For Ba2TiSnO6 (Fm-3m), a volume per atom of 13.441 Å³ is targeted, with a tolerance of 0.020 Å³. The biaxial strain in the (001) plane is varied, and each setting is calculated with rigid-ion Morse in LAMMPS. The available runs cover the settings -0.8, 0, +0.8 and +1.6 %. No other setting can be run.

The first run, at +1.6 %, gives 13.627 Å³. The value obtained so far was too high. It is known that stretching a crystal usually gives it more volume. The next run therefore used 0 %, on the side this points to. It gave 13.399 Å³. The runs at 0 % and +1.6 % enclose the target. The intermediate setting +0.8 % gives 13.511 Å³. The target of 13.441 Å³ lies between the results for 0 % and +0.8 %. These two settings are neighbours among those available. Neither result lies within the tolerance. The closer of the two is 0 %, with 13.399 Å³. A straight line between the two results reaches the target at about +0.30 %.